Among 12 crystals of four elements, which one has a refractive index of 2.60, within 0.06? Calculations with r2SCAN+D3(BJ)-ATM in the unnamed plane-wave code check one candidate at a time. The crystal structures were relaxed beforehand with a different method, r2SCAN.

The band gap of every candidate is known from earlier calculations. Here they are.

```
candidate	structure	band gap (eV)
Si2GeSnO8	P1	3.920
Li2YSbTe4	P2/m	1.119
Sc2SiGeO7	Cm	5.033
BaZnSO	Cmcm	2.686
GaCd2AgS4	I-42m	1.451
Al2Ga2As3P	P-4m2	1.587
TiSi2GeO8	C2	4.961
Mg2SiSnN4	P2_1	2.786
Mg2SiGeO6	C2/m	4.573
Ti2SiGeO8	Immm	1.622
Ac2AsH2Br	P-3m1	1.861
Si2Ge3SnN8	Pm	2.736
```

We choose by band gap. For crystals of four elements, a larger band gap has mostly gone with a lower refractive index.

Start with Si2Ge3SnN8. The result is 2.16.

Below the target. The next candidate, Al2Ga2As3P, has a smaller band gap of 1.587 eV. It gives 3.06.

The last two results give a straight line. The target lies at a band gap of about 2.174 eV. Of the candidates left, Ac2AsH2Br is closest (1.861 eV). It gives 2.60.

This crystal matches the target. The search ends.